At which pressure does the mean nearest-neighbour distance of WCS (C2/m) reach 2.0298 Å, give or take 0.0008 Å? Calculations with PET-MAD-S 1.6 in UPET can answer that. Results can be obtained for 0, 2.5, 5, 7.5 and 10 GPa and nothing in between.

At 0 GPa, the first calculation comes out at 2.0451 Å. The value so far is too high. Since pressure usually brings the atoms closer together, the next setting to try is 2.5 GPa, which gives 2.0418 Å.

The linear estimate from the last two runs is about 11.6 GPa. The nearest setting to that is 10 GPa, and the run there gives 2.0301 Å. That is within the tolerance, so the search ends here after three runs.